We ask at which biaxial strain in the (001) plane the band gap of Si2GeN4 (Cc) reaches 3.24 eV, within 0.01 eV. PBE calculations in Quantum ESPRESSO answer this. Calculations are available only at -3, -2, -1 and 0 %.

The search begins at -3 %, with a result of 3.42 eV. The search began at an end of the available settings. That result exceeds the target. The next candidate is -2 %, on the only side left. It yields 3.40 eV. Still short of the target. A run further on, at 0 %, yields 3.24 eV. It matches the target of 3.24 eV within the tolerance. No further runs are needed.